This search uses r2SCAN in VASP to calculate the band gap of 15 crystals of space group C2, one at a time, until one comes to 3.4 eV within 0.2 eV.

Earlier calculations already give the mean nearest-neighbour distance of each candidate:

```
candidate	mean nearest-neighbour distance (Å)
Cu2GePbSe2S2	2.38
LuScSi2O7	1.72
Nb4As3N	2.46
Li4ZrTiO6	2.01
Cd4GeSn3As8	2.57
SiGeS2O2	1.82
Zr3HfSe7S	2.61
Mg10InTl	3.13
Hf3Si3P8	2.34
B5As2P3	1.98
MgZn3C4N8	1.42
Al2Ga3In4BSb10	2.62
Cs2AlGaS4	2.62
In2Ag2TeS3	2.54
Pd5Pt3W4	2.72
```

For crystals of space group C2, earlier data suggest the mean nearest-neighbour distance and the band gap mostly move in opposite directions: a larger mean nearest-neighbour distance usually means a smaller band gap. This steers the search.

First up is Cd4GeSn3As8, which gives 0.0 eV.

Below target. Next is LuScSi2O7, chosen for its smaller mean nearest-neighbour distance (1.72 Å), and it gives 5.3 eV.

By a straight line through the two latest points, the target corresponds to a mean nearest-neighbour distance of about 2.02 Å. We pick Li4ZrTiO6, at 2.01 Å, and get 3.4 eV.

This crystal fits the target, and the search ends here.